**Target effective electron mass for GaP (zinc blende) through adjustment of the biaxial strain in the (110) plane**

We want to find the biaxial strain in the (110) plane at which GaP (zinc blende) has an effective electron mass of 0.18 mₑ, give or take 0.01 mₑ. The runs use LDA in CP2K 2026.2. We can run the calculation at -2, -1, 0 and +2 %, and at no other setting.

A first run at -1 % yields 0.33 mₑ. The value is above the target. With only one point we cannot tell the direction, so we try 0 % next and get 0.31 mₑ. We moved in the right direction, but not far enough. The next run is at +2 %, further on, and gives 0.18 mₑ. The search stops at +2 %, where the result of 0.18 mₑ meets the target. It took three runs in all.